## Search over biaxial strain in the (010) plane for a set strain normal to the plane in Sr2MgB2O6 (C2/m)

MACE-MPA-0 calculations in MACE 0.3.16 are used to find the biaxial strain in the (010) plane that gives Sr2MgB2O6 (C2/m) a strain normal to the plane of -0.66 %. A result within 0.07 % counts as a match. The choice of setting is limited to -1.5, -0.75, +0.75 and +1.5 %.

First run: 0.35 % at -0.75 %. So far the result is too high. Since a crystal that is stretched in a plane usually gets thinner across it, the search moves to +1.5 %. The value there is -0.64 %. That is within the allowed distance from -0.66 %. The search is complete.